# Crystals that contain manganese screened by volume per atom

The task: among 11 crystals that contain manganese, find one whose volume per atom is 11.21 Å³, within 0.10 Å³. We run PBEsol in the unnamed plane-wave code for one crystal at a time.

Here is the mean atomic mass of each candidate. These values are already known.

```
candidate    structure  mean atomic mass (u)
Sr2MnAlO5F        Pmmm                  35.6
Mn3O4         I4_1/amd                  32.7
Mn2NiAuSb2         R3m                 101.5
MnFe2Pd8Pt        Pmm2                 101.1
MnFe3CoNi3        Amm2                  57.2
MnCo3Pd2Pt2       Pmmm                 104.3
MnCo2Ni6Pd3         Pm                  70.4
MnFe2Ni5Pd4       Pmm2                  73.8
Mn2P            I4/mcm                  46.9
MnAlNiAu          Pmmm                  84.4
Mn2ZnO6          P-31m                  30.1
```

Earlier results for crystals that contain manganese link the two properties: a higher mean atomic mass mostly comes with a larger volume per atom. This holds for crystals that contain manganese, and we use it to guide the choice.

We begin with MnFe2Ni5Pd4 and get 12.28 Å³. This is too high, so we go to a crystal with a lower mean atomic mass. That is MnFe3CoNi3, with 57.2 u. Its result is 11.17 Å³. The search is over after two runs: this crystal is the one we were looking for.